## Finding the biaxial strain in the (001) plane that gives NbC (rock salt) a chosen Fermi velocity

Which biaxial strain in the (001) plane brings the Fermi velocity of NbC (rock salt) to 8.263 ×10⁵ m/s, give or take 0.020 ×10⁵ m/s? Runs with r2SCAN in the unnamed code settle it. The available runs cover -1.6, -0.8, 0, +0.8 and +1.6 % and nothing in between.

At -0.8 %, the first calculation yields 8.517 ×10⁵ m/s.
The value is above the target. One point gives no direction, so we try +0.8 % next and get 8.334 ×10⁵ m/s.
The last two results, joined by a straight line, suggest about +1.42 %. At +1.6 %, the nearest setting on offer, the value is 8.221 ×10⁵ m/s.
The search ends without a match. The target, 8.263 ×10⁵ m/s, falls between the results for +0.8 % and +1.6 %, two adjacent settings, yet both miss it by more than the tolerance. The nearest result is 8.221 ×10⁵ m/s, from +1.6 %. Drawing a straight line between the two results puts the target at roughly +1.30 %.